### Selection by density of states near the Fermi level among crystals that contain tungsten

Target: a density of states near the Fermi level of 0.548 states/eV per atom within 0.020 states/eV per atom, among 13 crystals that contain tungsten. Each candidate is calculated in turn with LDA in Elk. Structures had been relaxed with PBEsol before these calculations. The mean atomic mass of each candidate is already known:

| candidate | mean atomic mass (u) |
|---|---|
| NbW4 (R-3m) | 165.65 |
| TaWMo2 (Heusler) | 139.17 |
| Ti2W2Si3Ge (Pmm2) | 77.54 |
| Nb2VW3 (Cmmm) | 131.38 |
| WMoC (P3m1) | 97.27 |
| WSiAs (P4/nmm) | 95.62 |
| Nb2W (Fmmm) | 123.22 |
| WMo (P4/nmm) | 139.90 |
| WN (P6_3/mmc) | 98.92 |
| WMo2C3 (P-6m2) | 68.63 |
| WO2 (rutile) | 71.95 |
| CuIr2W (P4/mmm) | 157.96 |
| NbWMo2 (P2/m) | 117.16 |

For crystals that contain tungsten, earlier results link a higher mean atomic mass mostly to a higher density of states near the Fermi level. The search uses this to choose candidates. For TaWMo2, the first candidate, the density of states near the Fermi level is 0.463 states/eV per atom. Too low, hence a higher mean atomic mass. CuIr2W, at 157.96 u, gives 0.787 states/eV per atom. By a straight line through the last two results, the target lies at a mean atomic mass of about 144.10 u. WMo (P4/nmm) (139.90 u) is nearest and yields 0.521 states/eV per atom. Mean atomic mass of the wanted crystal, as inferred from the results and the search rule: between 139.90 u and 157.96 u. No untried candidate lies in this range, so the search stops here. The closest value, 0.521 states/eV per atom, belongs to WMo (P4/nmm).